The question considered here is which pressure brings the mean nearest-neighbour distance of Y5Ge3 (P6_3/mcm) to 2.8991 Å, to within 0.0030 Å. It is answered by calculations in VASP 6.6.1 with r2SCAN. Runs were possible at 0, 1.5, 3 and 6 GPa only, and the discussion below is confined to these settings.

As a starting point, the calculation at 0 GPa gives 2.9565 Å.

At 1.5 GPa, the calculation gives 2.9400 Å. This setting was selected because the preceding value was too high and because pressure usually brings the atoms closer together.

Linear estimation from the two latest runs suggests a setting of about 5.2 GPa. The nearest available choice, 6 GPa, is calculated next and yields 2.8984 Å.

With this result, the target of 2.8991 Å is met within the tolerance, and the search concludes after three runs.